We are looking for a crystal with a bulk modulus of 96.5 GPa, give or take 4.0 GPa, among 11 crystals that contain scandium. Each candidate is calculated in turn with MACE-MPA-0, using MACE. Earlier calculations give the following values of volume per atom for the candidates.

\begin{tabular}{lr}
\hline
candidate & volume per atom (Å³) \\
\hline
YScTaNbO8 (P2) & 12.632 \\
LuYSc2O6 (Pm) & 13.578 \\
YScIn2O6 (P-3m1) & 13.989 \\
Sc2AlN3 (I4/mmm) & 10.704 \\
ScPdSb (half-Heusler) & 21.519 \\
Sc3Zn2InO8 (R-3m) & 12.493 \\
Sc2AlN3 (Immm) & 10.506 \\
NaScTa2O6 (Fm-3m) & 12.639 \\
Sc4AlInN6 (C2/m) & 11.155 \\
ScAu2BiO4 (P-3m1) & 16.178 \\
ScN (P6\_3/mmc) & 13.384 \\
\hline
\end{tabular}

Among crystals that contain scandium, a larger volume per atom has mostly gone with a lower bulk modulus in earlier results. The search uses this as a guide. The first candidate is NaScTa2O6, and its bulk modulus comes out as 207.2 GPa. Above target, hence a candidate with a larger volume per atom: ScAu2BiO4, with 16.178 Å³, giving 98.9 GPa. This crystal is the one sought, and the search ends.